# Search over biaxial strain in the (001) plane for a given in-plane stress in Si2GeO6 (C222)

PBEsol calculations in GPAW 26.7.0 are used to find at which biaxial strain in the (001) plane the in-plane stress of Si2GeO6 (C222) equals -1.77 GPa, within 0.20 GPa. The accessible settings are limited to -1.6, -0.8, +0.8 and +1.6 %, and no intermediate values can be run.

The search starts at +0.8 %, which gives 0.88 GPa. It is known that more stretching needs more tensile stress. With the current value too high, the search moves to -0.8 %, and the run returns -0.87 GPa.

Using a straight line through the last two runs, the estimate is about -1.62 %. The nearest setting, -1.6 %, yields -1.74 GPa. That result lies within the tolerance, so the search stops here after three runs.